The goal is a crystal with a maximum zone-centre phonon frequency without LO shift of 857.30 cm⁻¹, within 20.00 cm⁻¹. The candidates are 11 crystals of space group P4/nmm that contain oxygen. We compute them one after another with MACE-MPA-0 in MACE 0.3.16. For guidance, the known mean atomic mass of each candidate appears below.

| candidate | mean atomic mass (u) |
|---|---|
| LaBeSbO | 71.4 |
| WO3 | 58.0 |
| KLaZrO4 | 47.6 |
| LiGdSO | 53.1 |
| KTiBiO4 | 51.4 |
| CeAsO | 77.0 |
| KLaHfO4 | 60.1 |
| KCeTiO4 | 41.6 |
| KLaTiO4 | 41.4 |
| AlAuSeO | 79.7 |
| NaLaSO | 52.5 |

Among crystals of space group P4/nmm that contain oxygen, those with a higher mean atomic mass mostly have a lower maximum zone-centre phonon frequency without LO shift, according to earlier results. The search uses this trend.

We compute NaLaSO first and obtain 483.88 cm⁻¹. This falls short of the target. The next candidate has a lower mean atomic mass. We choose KLaTiO4, with 41.4 u, which yields 855.32 cm⁻¹. The target, 857.30 cm⁻¹, is thus met by this crystal. In total the search took two runs.